To establish the biaxial strain in the (001) plane that gives Ni3Cu3Sn2 (Amm2) a volume per atom of 13.45 Å³, within 0.02 Å³, a series of PET-OMat-S calculations is run in UPET 0.3.1. Calculations are available only at -4.5, -3, -1.5 and 0 %.

At 0 %, the starting point, the calculation gives 13.60 Å³. So far the result is too high. It is known that stretching a crystal usually gives it more volume. The search therefore moves to −1.5 %, and the result there is 13.44 Å³. The value is thus close enough to the target of 13.45 Å³, and the search concludes. Interpolated between the calculated points, exactly 13.45 Å³ would be attained at about −1.41 %.